Our task is to find the pressure for which the mean nearest-neighbour distance of RuMoN2 (R-3m) comes to 2.1372 Å, allowing a deviation of 0.0008 Å. The calculations are done with r2SCAN in GPAW. The available settings are 0, 2, 4, 6 and 8 GPa. Any answer therefore has to be one of these values.

The first run, at 0 GPa, gives 2.1455 Å.

The result so far is too high. Since pressure usually brings the atoms closer together, the next setting should lie on the side that corrects this, so we ran 4 GPa, which gave 2.1370 Å.

The value is within the tolerance, which completes the search after two runs.